On the strain along [010] under uniaxial stress required for a chosen minimum direct gap in Al3AsPN (Imm2)

The aim is to find the strain along [010] under uniaxial stress that brings the minimum direct gap of Al3AsPN (Imm2) to 0.449 eV with a tolerance of 0.006 eV. Calculations are carried out at the vdW-DF-C09 level in SIESTA. The settings considered here are limited to -1, -0.5, 0, +0.5 and +1 %.

The first calculation, at +0.5 %, gives 0.483 eV. With the result too high and only one point available, the trend cannot be inferred, so we also calculate at 0 %, obtaining 0.472 eV. The last two runs, joined by a straight line, indicate a setting of about −1.05 %. The nearest available choice is −1 %, returning 0.383 eV. The results at −1 % and 0 % bracket the target. A run at −0.5 %, lying between the two, returns 0.453 eV. Agreement with 0.449 eV is thus achieved within the tolerance, concluding the search after four runs. Interpolation between runs places the exact target of 0.449 eV at approximately −0.529 %.

The runs described above are listed below in the order in which they were carried out.

| strain (%) | minimum direct gap (eV) |
|---|---|
| 0.5 | 0.483 |
| 0 | 0.472 |
| −1 | 0.383 |
| −0.5 | 0.453 |